The task is to pick out, among 13 crystals that contain aluminium, one with a longitudinal speed of sound of 3.824 km/s, within 0.100 km/s. Each candidate is calculated in turn with PET-OMat-S in UPET 0.3.1. Each candidate comes with a known mean atomic mass, collected in the table below.

| candidate | mean atomic mass (u) |
|---|---|
| InAlSb2 (P3m1) | 96.3 |
| Al3Cu (P4/mmm) | 36.1 |
| ScAlCdCu (F-43m) | 62.0 |
| LaZn2AlAs (P4/nmm) | 74.3 |
| Y4AlGaSb6 (Pm) | 98.6 |
| AlInAg2Te4 (I-4) | 108.5 |
| AlCuAg (half-Heusler) | 66.1 |
| Mn2AlSb (P2_1) | 64.7 |
| AlCoRu (I4mm) | 62.3 |
| TaNbAl2O8 (Cm) | 38.0 |
| Al3Sb2As (Cm) | 66.6 |
| Ta2Al3Ru3 (Pmmm) | 93.3 |
| V3Al2WC2 (P3m1) | 51.8 |

Past results for crystals that contain aluminium suggest that a higher mean atomic mass mostly comes with a lower longitudinal speed of sound. The search leans on that tendency when picking candidates.

For Y4AlGaSb6, the first crystal tried, the result is 2.697 km/s. That is too low, so the next candidate should have a lower mean atomic mass: LaZn2AlAs, with 74.3 u. It gives 4.044 km/s. That is too high, so the next candidate should have a higher mean atomic mass: Ta2Al3Ru3, with 93.3 u. It gives 5.090 km/s. With Ta2Al3Ru3, the value went the wrong way, which shows that the mean atomic mass is not the only thing that matters. Even so, the search carries on. Being too high, the result points towards a higher mean atomic mass, so InAlSb2 is tried next. Its mean atomic mass is 96.3 u, and it yields 3.865 km/s. With that, the target of 3.824 km/s is met within the tolerance, and the search has found its crystal after four runs.